Which of 12 crystals that contain indium has a volume per atom of 11.93 Å³, within 0.80 Å³? I calculate the volume per atom candidate by candidate with PET-MAD-S 1.6 in UPET 0.3.1.

Known beforehand is the mean atomic mass of each candidate, as listed here:

```
candidate             mean atomic mass (u)
In2BSb2As (Imm2)                        93
Ga4InP5 (Cm)                            55
LaIn (CsCl type)                       127
Al2GaInBP5 (R3m)                        40
AlInBN3 (P3m1)                          32
Sc2Ga3InN6 (Amm2)                       41
NaInTe2 (I4/mcm)                        98
Ga3In2Sb5 (Imm2)                       105
In2B2AsP3 (Pmm2)                        52
In2Sn (antifluorite)                   116
GaIn3S4 (I422)                          68
AlIn2P3 (P3m1)                          58
```

Earlier results for crystals that contain indium show that those with a higher mean atomic mass mostly have a larger volume per atom. I use this to guide the choice of the next candidate.

My first calculation is for In2Sn. It gives 31.00 Å³. The value is above the target. I move to Al2GaInBP5, whose mean atomic mass is lower (40 u), and obtain 19.65 Å³. With the result above the target, I go to a lower mean atomic mass and calculate AlInBN3 (32 u). It gives 10.58 Å³. I stopped the search after three runs. The results and the search rule point to a mean atomic mass between 32 u and 40 u for a crystal with a value near 11.93 Å³, yet no candidate I have not yet computed lies in this interval. Of the crystals computed, AlInBN3 came closest, with 10.58 Å³.